The aim is to find the biaxial strain in the (001) plane at which the in-plane stress of TaNbAl12Mo2 (Pmmm) reaches -11.117 GPa, to within 1.000 GPa. This is answered with r2SCAN calculations in VASP 6.6.1. Calculations can be run only at the following settings: -3, -1.5, +1.5 and +3 %.

The search begins at +3 %, where the value is 8.602 GPa. It is known that more stretching needs more tensile stress. With the present value too high, the search therefore moves to -1.5 %, which returns -5.470 GPa. A straight line through the last two runs reaches the target at about -3.3 %. The nearest available setting is -3 %, which gives -11.682 GPa. This falls within tolerance, so the search is complete after three runs.